# Looking through crystals that contain magnesium for a target maximum zone-centre phonon frequency without LO shift

The question was which of 11 crystals that contain magnesium comes to a maximum zone-centre phonon frequency without LO shift of 268.11 cm⁻¹, within 20.00 cm⁻¹. I calculated the maximum zone-centre phonon frequency without LO shift one candidate at a time with SevenNet-l3i5 in SevenNet.

Each candidate's mean nearest-neighbour distance was already available from earlier calculations, and the table below lists them.

```
candidate	mean nearest-neighbour distance (Å)
MgNb2O6 (P4_2/mnm)	2.018
MgAlCuAs2 (Pmmm)	2.599
MgAlInO4 (R3m)	1.960
Mg2ZnGeO4 (R3m)	2.162
MgRhP2 (R3m)	2.300
Mg2HgO3 (Immm)	2.125
Mg3In2O5F2 (I4/mmm)	2.084
MgSc2O4 (I4/mmm)	1.903
Mg2Mn2Te3Se (P3m1)	2.859
MgZnAgGe (F-43m)	2.879
Mg2Cd2SeS3 (P3m1)	2.531
```

Among crystals that contain magnesium, a larger mean nearest-neighbour distance has mostly gone with a lower maximum zone-centre phonon frequency without LO shift in earlier results, which helped decide which candidate to try.

To begin with I took Mg2HgO3, which gave 485.22 cm⁻¹. This was too high, which called for a larger mean nearest-neighbour distance. I chose MgRhP2 at 2.300 Å, and the result was 348.45 cm⁻¹. To bring the value down, the next candidate needed a larger mean nearest-neighbour distance, so I took Mg2Cd2SeS3 (2.531 Å), which gave 343.58 cm⁻¹. Being too high, the result pointed to a crystal with a larger mean nearest-neighbour distance. That was Mg2Mn2Te3Se, at 2.859 Å, with a result of 228.55 cm⁻¹. This was too low, which called for a smaller mean nearest-neighbour distance. I chose MgAlCuAs2 at 2.599 Å, and the result was 262.15 cm⁻¹. That makes this crystal the one being looked for, and the search stops here.